A search among crystals that contain cobalt for a target transverse speed of sound

Among 12 crystals that contain cobalt, one with a transverse speed of sound of 3.20 km/s within 0.05 km/s is sought. Candidates are calculated one after the other with PET-OMat-S using UPET.

The volume per atom of each candidate is known from earlier calculations and is listed in the following table.

| candidate | volume per atom (Å³) |
|---|---|
| TiAlCoIr (Pmmm) | 13.662 |
| Ti3CoPt2Si2Ge (Amm2) | 14.678 |
| MnCr3Co4Ge4 (C2/m) | 12.245 |
| Mn4Co3Pt (P4/mmm) | 12.536 |
| Fe3Co4Ni5 (Pmm2) | 10.987 |
| ScHfCo2 (Pm-3m) | 15.579 |
| AlCoNi2 (R3m) | 11.536 |
| CoIrSi4 (P4/mmm) | 14.216 |
| La3CoBr3 (Pm-3m) | 31.257 |
| Co5CuTe8 (F-43m) | 21.550 |
| CoCuPt2 (P-6m2) | 13.781 |
| In8CoCuPd2 (P422) | 20.395 |

The choice of candidates draws on earlier results for crystals that contain cobalt, which indicate that a larger volume per atom mostly goes together with a lower transverse speed of sound.

1. Starting with ScHfCo2, the calculated transverse speed of sound is 2.57 km/s.
2. To raise the result, a candidate with a smaller volume per atom is selected, namely Fe3Co4Ni5 (10.987 Å³). It yields 3.19 km/s.

The deviation from the target lies within the tolerance. This crystal is accordingly the one sought, found after two runs.